For NiPdSi2 (Pmn2_1), the mean nearest-neighbour distance is to be brought to 2.3276 Å, within 0.0010 Å, by choice of biaxial strain in the (010) plane. Each run is a calculation with PET-OMAD-S in UPET 0.3.1. Only the following settings are available for calculation: -3.6, -2.4, -1.2 and 0 %.

The search begins at -2.4 %, where the value is 2.3199 Å. The current result is too low. It is known that stretching a crystal usually moves its atoms apart. The search therefore moves to 0 %, which yields 2.3365 Å. Fitting a straight line to the last two runs gives roughly -1.3 %. The closest setting is -1.2 %, where the value is 2.3280 Å. The result lies within the tolerance, and the search stops here, after three runs.